We search 11 crystals that contain sulfur for one with an effective hole mass of 0.525 mₑ to within 0.030 mₑ, running LDA calculations in SIESTA one candidate at a time. Before these calculations, all structures had been relaxed with PBE+D3(BJ). From earlier calculations we already know the minimum direct gap of each candidate:

\begin{tabular}{lrr}
\hline
candidate & structure & minimum direct gap (eV) \\
\hline
Sn4SeS7 & P3m1 & 1.1 \\
Al4Se3S & P3m1 & 2.1 \\
WMo3S8 & Pmm2 & 1.4 \\
WTeS & Cm & 1.4 \\
WMo3Se4S4 & Cm & 1.3 \\
GaInS2 & R3m & 0.8 \\
In2SeS & P-6m2 & 0.4 \\
Pd3P2S8 & P-3m1 & 1.5 \\
Sn3Se5S & P3m1 & 0.7 \\
InBi3Se3S3 & R3m & 0.4 \\
Ga6TeSe3S2 & Cm & 0.7 \\
\hline
\end{tabular}

For crystals that contain sulfur, earlier results suggest a simple guide: a larger minimum direct gap usually comes with a larger effective hole mass.

We start with WTeS, whose effective hole mass comes out as 1.018 mₑ.

That is too high, so the next candidate should have a smaller minimum direct gap: Sn3Se5S, with 0.7 eV. It gives 0.518 mₑ.

That is a hit: Sn3Se5S gives 0.518 mₑ, close enough to 0.525 mₑ, found after two runs.